At what pressure does ReMoS4 (R3m) reach a lattice parameter a of 3.151 Å, to within 0.003 Å? Calculations with rev-vdW-DF2 in Quantum ESPRESSO can settle this. The choice is limited to 0, 1.5, 3 and 6 GPa, so any answer has to be one of those.

The first run, at 0 GPa, gives 3.173 Å. At this point the result is too high. The physics helps here: pressure usually shortens the lattice parameters. So 3 GPa is the sensible next step, and it returns 3.136 Å. Fitting a straight line to the last two runs suggests 1.8 GPa. The closest setting on offer is 1.5 GPa, and the result is 3.152 Å. That meets the target within the tolerance, and the search ends here.

Below is a summary of every calculation mentioned above, listed in the order it was done.

| pressure (GPa) | a (Å) |
|---|---|
| 0 | 3.173 |
| 3 | 3.136 |
| 1.5 | 3.152 |